We sought which of 9 crystals of three elements has an effective hole mass of 1.0 mₑ, within 0.1 mₑ, calculating the effective hole mass one candidate at a time with r2SCAN in GPAW 26.7.0. All calculations were carried out on structures that had been relaxed beforehand using PBEsol.

Earlier calculations provide the band gap for every candidate, as summarized below.

```
candidate	structure	band gap (eV)
AlGa2N3	P3m1	3.0
YTaO4	I-4m2	3.1
TiGeO4	I-4m2	2.9
HfGeO4	Cmmm	2.2
Li5PO	F-43m	1.2
Rb2Pt3S4	Fmmm	1.6
K4HI3	P4/mmm	3.9
VAlO4	I4_1/a	2.2
YVO4	I4_1/a	3.1
```

The choice among the candidates is guided by earlier results for crystals of three elements, in which a larger band gap mostly came with a larger effective hole mass.

1. The first candidate is HfGeO4, with a calculated effective hole mass of 1.7 mₑ.
2. As the result is too high, Rb2Pt3S4 was taken next because of its smaller band gap, 1.6 eV, and it gives 1.0 mₑ.

With this result, the search has found the crystal it was looking for, after two runs.